**Finding a crystal with a chosen minimum direct gap among crystals of three elements**

We search 11 crystals of three elements for a minimum direct gap of 1.7 eV, within 0.2 eV, calculating one candidate at a time with GLLB-SC in GPAW 26.7.0. We don't relax the structures in these runs. That step uses PBEsol, a different method, and happens first. The table gives the mean atomic mass of each candidate, which we know from the start:

```
candidate         mean atomic mass (u)
Ga5As3P2 (Cm)                       64
Hf3SnO8 (Amm2)                      65
MoBi2O6 (Cmce)                      68
MgSc2S4 (spinel)                    35
Cs2ZrI6 (Fm-3m)                    124
Y3TaO7 (C222_1)                     51
Hf2Si3C5 (P3m1)                     50
HfSn3O8 (P2/m)                      55
CaMgO2 (R-3m)                       24
Ga5SbAs4 (Imm2)                     77
Ca2IN (R-3m)                        55
```

We lean on a trend from earlier results. In crystals of three elements, the ones with a higher mean atomic mass mostly show a smaller minimum direct gap, and that tells us where to look. The first candidate is Ca2IN, which gives 4.5 eV. The result is above the target, so we go for a higher mean atomic mass. With Ga5SbAs4, at 77 u, we get 0.4 eV. If we draw a straight line through the last two points, the target sits near a mean atomic mass of 70 u. The closest remaining candidate is MoBi2O6, at 68 u, and it gives 0.7 eV. Too low. We move to a lower mean atomic mass and take Ga5As3P2, whose mean atomic mass is 64 u. It gives 1.7 eV. The calculation for Ga5As3P2 gives 1.7 eV, and that meets the target.